### Looking among crystals that contain boron for one with a given minimum direct gap

The aim is to find, among 12 crystals that contain boron, a crystal whose minimum direct gap is 2.9 eV to within 0.1 eV. Each candidate is calculated in turn with HSE06 using the unnamed plane-wave code. From earlier calculations, the formation energy of each candidate is already known:

| candidate | structure | formation energy (eV/atom) |
|---|---|---|
| GaB2SbAs2 | P3m1 | 0.052 |
| GaCu2BSe4 | I-4 | −0.429 |
| InAg2BS4 | I-4 | −0.444 |
| AgBSe2 | I-42d | −0.151 |
| Ga3BP3N | Cm | −0.228 |
| LiAgB2Se4 | I-4 | −0.401 |
| GaAg2BS4 | I-4 | −0.487 |
| Li2InBS4 | I-4 | −0.959 |
| TlCu2BSe4 | I-4 | −0.258 |
| CuBSe2 | I-42d | −0.240 |
| InCu2BSe4 | I-4 | −0.394 |
| AlCu2BSe4 | I-4 | −0.513 |

Earlier results for crystals that contain boron show that those with a higher formation energy mostly have a smaller minimum direct gap, which helps guide the choice of the next candidate. First up is GaB2SbAs2, with a result of 1.0 eV. As the result lies below the target, the search continues with LiAgB2Se4, where the formation energy is lower at −0.401 eV/atom, and obtains 2.9 eV. This crystal fits the requirement, so no further candidates need to be checked.